We determine the biaxial strain in the (001) plane for which the in-plane stress of FeCo2Pd (I4/mmm) comes to 3.560 GPa, within 0.400 GPa, by a sequence of calculations with PBEsol in SIESTA 5.4.2. At settings other than -2.4, -1.2, +1.2 and +2.4 %, no runs could be done.

The first run, at +1.2 %, gives 2.467 GPa.

It is known that more stretching needs more tensile stress. With the current value too low, the search therefore moves to +2.4 %, where the result is 4.570 GPa. The settings +1.2 % and +2.4 % are adjacent, and the target of 3.560 GPa lies between their results, but neither result falls within the tolerance. The closer of the two is +2.4 %, with 4.570 GPa. Linear interpolation between them reaches the target at about +1.8 %.